At what biaxial strain in the (0001) plane does the density of TaSiC2 (P3m1) reach 7.573 g/cm³, to within 0.030 g/cm³? We answer this with calculations using PET-OMat-S in UPET. Only the settings -2.4, -1.2, 0, +1.2 and +2.4 % are open to calculation, so the search proceeds over this list alone.

We begin at 0 % and obtain 7.816 g/cm³. At this stage the value is too high. It is known that stretching a crystal usually lowers its density, and so the setting +2.4 % should bring the value closer to the target. The run gives 7.562 g/cm³. This is within the tolerance of the target, so the search ends here.